## The Fermi velocity across crystals of space group R-3m: a search for one value

We search 10 crystals of space group R-3m for a Fermi velocity of 7.1 ×10⁵ m/s, within 0.1 ×10⁵ m/s, calculating one candidate at a time with r2SCAN in VASP.

We already know the mean nearest-neighbour distance of each candidate from previous calculations. The values are as follows.

```
candidate  mean nearest-neighbour distance (Å)
TiMo3                                     2.71
HgZnTe2                                   2.91
ZrNbC2                                    2.28
HgSbSe2                                   2.93
TiTaC2                                    2.20
TiGe                                      2.74
TlAgO2                                    2.12
CdSnAs2                                   2.83
NaPb                                      3.36
VGaSe2                                    2.57
```

Among crystals of space group R-3m, a larger mean nearest-neighbour distance mostly goes with a higher Fermi velocity, according to earlier results. This guides our next pick. The first candidate is TiMo3. It gives 5.6 ×10⁵ m/s. Too low. A larger mean nearest-neighbour distance should help, so we try HgSbSe2 (2.93 Å) and get 7.1 ×10⁵ m/s. This is the crystal we are looking for, so the search stops here.